Our question is this: which share of Zn replaced by Be brings the maximum zone-centre vibration frequency of ZnS (zinc blende) to 597.2 cm⁻¹, to within 10.0 cm⁻¹? To find out, we run calculations with PET-OMAD-S in UPET 0.3.1. For this question, the runs are limited to 0, 25, 50, 75 and 100 %. Other settings cannot be computed here.

For a start, we try 100 %, which gives 645.0 cm⁻¹. Here is what we know so far: the first run used the end of the range, and its value is too high. The remaining settings all lie on one side of it. Trying 75 % next, we get 595.7 cm⁻¹. This falls within the tolerance, so the search is finished.